Maximum zone-centre phonon frequency without LO shift across crystals that contain magnesium: finding a match to the target

Out of 9 crystals that contain magnesium, which one has a maximum zone-centre phonon frequency without LO shift of 229.7 cm⁻¹ within 20.0 cm⁻¹? Candidates are calculated one at a time with PET-OMat-S in UPET to answer this.

The mean atomic mass is already known for every candidate and is listed below.

```
candidate	mean atomic mass (u)
Rb2Mg2BiSb (P4mm)	91.71
Mg5Hg2TeS6 (R3m)	60.19
Mg2Pb3Se2S3 (R3m)	92.43
Mg4SiGe3 (Amm2)	42.90
MgCuMo2O8 (P2)	33.98
MgCu3HgS5 (R3m)	57.58
Mg2SiGeN4 (Pc)	25.67
MgCuP (P6_3/mmc)	39.61
Mg3Cu3Sb4 (P-43m)	75.06
```

For crystals that contain magnesium, earlier results show that the maximum zone-centre phonon frequency without LO shift is mostly lower where the mean atomic mass is higher, so the search follows that trend. The search begins with Mg5Hg2TeS6, for which the maximum zone-centre phonon frequency without LO shift is 363.4 cm⁻¹. Being too high, this calls for a candidate with a mean atomic mass that is higher. Mg3Cu3Sb4, at 75.06 u, gives 229.3 cm⁻¹. This crystal fits the requirement, so no further candidates need to be checked.